# Pressure and the effective electron mass of AlB3N4 (P-6m2)

Calculations with rev-vdW-DF2 in VASP are used to locate the pressure at which the effective electron mass of AlB3N4 (P-6m2) equals 0.58 mₑ to within 0.01 mₑ. Runs are available only at 0, 2, 4 and 6 GPa.

A first calculation at 0 GPa yields 0.69 mₑ. With the first run at an end of the range and its result too high, the remaining candidates lie on one side. 2 GPa is run next and gives 0.58 mₑ. This is within the tolerance, and the search ends.